Out of 10 crystals of space group Cm, I looked for one with a mean nearest-neighbour distance of 2.25 Å, within 0.03 Å. Each candidate was calculated in turn using PET-OMat-S in UPET. The mean atomic mass of each candidate is already known and is listed in the table below.

| candidate | mean atomic mass (u) |
|---|---|
| Ti4SN4O | 30 |
| Zn3Ga3SbAs2S3 | 64 |
| Al3NiAg3 | 66 |
| LaScTa2S8 | 67 |
| Sn4Te2SeS5 | 81 |
| CuAu2Sn3 | 136 |
| CdCu3O4 | 46 |
| Ti3CrCN3 | 31 |
| Zr2Hf2CN3 | 74 |
| GaInSbAs | 95 |

The choice of candidates was guided by earlier results for crystals of space group Cm, in which a higher mean atomic mass is mostly accompanied by a larger mean nearest-neighbour distance.

The search started with CdCu3O4, giving a mean nearest-neighbour distance of 1.99 Å. As this is too low, a crystal with a higher mean atomic mass was needed, and Zr2Hf2CN3, at 74 u, gives 2.27 Å. Since this is within the tolerance, the search ended here with the crystal that was being looked for, having needed two runs.